The search looks for the biaxial strain in the (0001) plane that brings the density of HfSe2 (CdI2 type) to 7.23 g/cm³ within 0.01 g/cm³, using r2SCAN+rVV10 calculations in VASP. Calculations can be run at -0.75, 0, +0.75 and +1.5 % and at no other settings.

The search starts at 0 % with a result of 7.39 g/cm³. It is known that stretching a crystal usually lowers its density. As the value so far is too high, +0.75 % is chosen next and yields 7.31 g/cm³. The last two runs give a linear estimate of about +1.50 %, so the next run is at +1.5 %, the nearest available setting. It gives 7.23 g/cm³. This is within the tolerance, so the search ends.